Among 13 crystals that contain lithium, one with a band gap within 0.1 eV of 3.7 eV is sought. Calculations are performed with PBE in FLEUR MaX-R8.1 for a single candidate at a time. Prior to these calculations, all structures were relaxed with PBEsol.

As a basis for the selection, the table lists the previously known mean atomic mass of each candidate.

| candidate | structure | mean atomic mass (u) |
|---|---|---|
| LiGdSe2 | R-3m | 81 |
| LiCdAg2 | Heusler | 84 |
| LiAg3Se2 | C2/m | 81 |
| LiAu7O4 | C2/m | 121 |
| Li3BiS3 | R3c | 47 |
| Li4SO | P-43m | 13 |
| LiHg | CsCl type | 104 |
| LiNbO3 | C2/m | 30 |
| LiMgP | Pnma | 21 |
| LiPF6 | R-3 | 19 |
| LiHg | R-3m | 104 |
| Li2I3 | R-3c | 79 |
| Li3AgF4 | Im-3m | 26 |

Earlier results for crystals that contain lithium show that those with a higher mean atomic mass mostly have a smaller band gap. This guides the choice of candidates.

1. The first candidate is Li3BiS3, with a calculated band gap of 2.6 eV.
2. The value is below the target. A lower mean atomic mass is therefore sought, and LiNbO3 (30 u) is calculated next, giving 3.7 eV.

It is thus the crystal that was sought, and the search ends here.